Selecting a crystal by minimum direct gap among crystals that contain carbon

LDA calculations in GPAW are run one candidate at a time to find which of 8 crystals that contain carbon has a minimum direct gap of 2.7 eV, within 0.1 eV. Before these calculations, all structures were relaxed with r2SCAN.

Each candidate's mean atomic mass is known beforehand and shown in the table below.

```
candidate  structure  mean atomic mass (u)
HfSi5C6         P3m1                 32.58
CsCdHCO3       P-6m2                 43.76
MgC2          I4/mmm                 16.11
KCaCO3F        P-6m2                 22.60
CdAgHCO3       P-6m2                 40.19
Mg2C3           Pnnm                 16.93
Si2GeC5           Cm                 23.61
Si5SnC6           C2                 27.60
```

Guiding the choice here is a trend from earlier results for crystals that contain carbon, in which a higher mean atomic mass mostly comes with a smaller minimum direct gap. Si2GeC5 is the first candidate. Its minimum direct gap is 1.7 eV. MgC2 follows, as its mean atomic mass of 16.11 u is lower and the last result was too low. The result is 3.4 eV. A straight line through the last two results puts the target at a mean atomic mass of about 19.20 u. Of those left, Mg2C3 comes nearest (16.93 u), and it gives 2.7 eV. This matches the target of 2.7 eV within the tolerance, and after three runs the crystal sought has been found.